## On the strain along [001] under uniaxial stress at which AlSb (zinc blende) attains a set mean nearest-neighbour distance

At which strain along [001] under uniaxial stress does the mean nearest-neighbour distance of AlSb (zinc blende) come to 2.6628 Å, within 0.0008 Å? Calculations with PBEsol, run in Quantum ESPRESSO, are used to answer this. Calculations are possible at -1.5, 0, +1.5 and +3 % and at no other setting.

First, 0 % is tried, giving 2.6654 Å.

So far the result is too high. It is known that stretching a crystal usually moves its atoms apart. The next setting was therefore -1.5 %, which gave 2.6612 Å.

-1.5 % and 0 % are neighbouring settings. The target of 2.6628 Å lies between their results, but neither is within the tolerance. The closest is -1.5 %, with 2.6612 Å. Linear interpolation between the two results puts the target at about -0.9 %.